At what strain along the line at right angles to a shortest lattice vector under uniaxial stress does the electron affinity of MoTe4Br (single layer) reach 3.87 eV, within 0.01 eV? We answer this with HSE06@PBE calculations in GPAW 26.7.0. The structures used here come from an earlier relaxation with PBEsol. Pick from -1, 0, +1 and +2 %. Those are the only settings we can run.

At 0 %, the first run gives 3.85 eV.

This is below the target. One point alone shows no direction, so we add a run at +2 %. It gives 3.75 eV.

This step took us further from the target. The next setting is −1 %, on the other side. There we get 3.87 eV.

The run at −1 % gives 3.87 eV, which meets the target. The search took three runs.

The table below lists all of these runs, in the order they were made.

| strain (%) | electron affinity (eV) |
|---|---|
| 0 | 3.85 |
| 2 | 3.75 |
| −1 | 3.87 |